Which of the crystals of space group P-43m reaches a given band gap

Which of 13 crystals of space group P-43m has a band gap of 1.285 eV, within 0.070 eV? This is answered by calculating the band gap of one candidate at a time, with PBEsol+D3(BJ) in SIESTA.

The following table collects the formation energy of the candidates, as found in earlier calculations.

```
candidate  formation energy (eV/atom)
AlGa3P4                        -0.393
Li4SO                          -1.414
Zn4SeS3                        -0.706
Na7LiO4                        -1.440
GaAl3As4                       -0.358
Al3GaP4                        -0.465
Si3SnC4                         0.057
Zn4Te3Se                       -0.215
Na5Li3Te4                      -0.927
Na5Li3O4                       -1.524
Au4SO                           0.253
Ga3AlAs4                       -0.308
Li3SbO4                        -1.362
```

Within crystals of space group P-43m, previous results show an opposite trend between the two properties: as the formation energy increases, the band gap mostly decreases. The next candidate is chosen with this in mind.

1. The search begins with Na5Li3Te4, which gives 2.569 eV.
2. To bring the result down, the search picks a crystal with a higher formation energy: Si3SnC4 (0.057 eV/atom). It gives 1.663 eV.
3. That is above the target. The next candidate therefore has a higher formation energy: Au4SO, at 0.253 eV/atom, which gives 1.298 eV.

This crystal meets the target of 1.285 eV, which ends the search.